Searching crystals of space group Cmmm that contain nitrogen for a given mean nearest-neighbour distance

We want to find, among 11 crystals of space group Cmmm that contain nitrogen, one with a mean nearest-neighbour distance of 1.918 Å (within 0.010 Å). Each candidate is calculated in turn using LDA in CP2K. For each candidate, the known mean atomic mass is given in the following table.

\begin{tabular}{lr}
\hline
candidate & mean atomic mass (u) \\
\hline
Sc2GaInN4 & 41 \\
AlIn3N4 & 53 \\
ScAlN2 & 25 \\
Y2AlGaN4 & 41 \\
GaAlN2 & 31 \\
ZrTi3N4 & 36 \\
SiGeN2F2 & 28 \\
Ti4CN3 & 31 \\
Sc2AlInN4 & 36 \\
Sc3AlN4 & 27 \\
Y2Sc5InN8 & 39 \\
\hline
\end{tabular}

Earlier results for crystals of space group Cmmm that contain nitrogen suggest that a higher mean atomic mass usually goes with a larger mean nearest-neighbour distance, and we use that to guide the choice.

For the first calculation I took Ti4CN3. The result is 2.089 Å.

This is too high. Going to a lower mean atomic mass leads to ScAlN2, at 25 u, which gives 1.921 Å.

That is within tolerance, so this crystal is the answer to the search.